PBE calculations in SIESTA, one candidate at a time, are used to find which of 9 crystals that contain phosphorus reaches a mean nearest-neighbour distance of 2.1685 Å within 0.0200 Å.

Known values of mean atomic mass for all candidates are given below.

| candidate | structure | mean atomic mass (u) |
|---|---|---|
| In7As2P5 | R3m | 79 |
| LaP | rock salt | 85 |
| Ga3SbAsP | P3m1 | 73 |
| Al2B2PN3 | Cm | 19 |
| MgVPBr | P4/mmm | 47 |
| Al2Ga5InP8 | I-4 | 48 |
| Al2BAsP2 | Imm2 | 34 |
| Al3In2Sb2P3 | Cm | 65 |
| AlIn2AsP2 | P3m1 | 66 |

For crystals that contain phosphorus, earlier results link a higher mean atomic mass mostly to a larger mean nearest-neighbour distance. This guides the selection.

1. Al2B2PN3 is tried first, with a mean nearest-neighbour distance of 1.6567 Å.
2. The result falls short of the target. Next is Al2Ga5InP8, with a higher mean atomic mass of 48 u, which yields 2.4090 Å.
3. Joining the last two results by a straight line gives a mean atomic mass of about 39 u for the target. Al2BAsP2, with 34 u, is nearest and gives 2.1596 Å.

This is the crystal sought, found after three runs.